The question here concerns Al2SbAs (R3m): for what biaxial strain in the (10-10) plane is its density equal to 3.84 g/cm³, within 0.01 g/cm³? I address it with PBE, as implemented in VASP 6.6.1. The available data are limited to the settings 0, +0.8, +1.6 and +2.4 %.

At +1.6 %, the starting point, the result is 3.79 g/cm³. The value so far is too low. Since stretching a crystal usually lowers its density, I move to +0.8 %, which gives 3.84 g/cm³. With this result inside the tolerance, no further runs are needed. The search took two runs.